Among 13 crystals of three elements, we want the one whose formation energy lies within 0.10 eV/atom of -0.57 eV/atom. We calculate the formation energy for one candidate at a time with SevenNet-l3i5, using SevenNet.

For each candidate we already have the mean nearest-neighbour distance from previous calculations, as listed here:

| candidate | mean nearest-neighbour distance (Å) |
|---|---|
| ScBiO3 (R32) | 2.19 |
| Hf2GeO6 (C222) | 1.84 |
| Ba2CuS3 (P-6) | 2.50 |
| VMo2C3 (P-6m2) | 2.16 |
| Mg4AgAu3 (Im-3m) | 2.87 |
| Y6MgAg (P-6m2) | 3.39 |
| Y2GaN3 (P3m1) | 2.13 |
| Zn7SeS6 (R3m) | 2.37 |
| K2CaF4 (I4/mmm) | 2.33 |
| SrMgF4 (Cmc2_1) | 2.08 |
| TlSnF3 (cubic perovskite) | 2.55 |
| MnCoGe (P6_3/mmc) | 2.42 |
| Al3As2P (P3m1) | 2.42 |

Earlier results for crystals of three elements show that those with a larger mean nearest-neighbour distance mostly have a higher formation energy. We use this to guide the choice of the next candidate.

We start with K2CaF4. It gives -3.27 eV/atom.

The result falls short, so we pick Y6MgAg, with a larger mean nearest-neighbour distance of 3.39 Å. Its result is 0.00 eV/atom.

That is above the target, so the next candidate should have a smaller mean nearest-neighbour distance: Mg4AgAu3, whose mean nearest-neighbour distance is 2.87 Å. It gives -0.52 eV/atom.

This crystal falls within the tolerance of the target, so the search ends with it.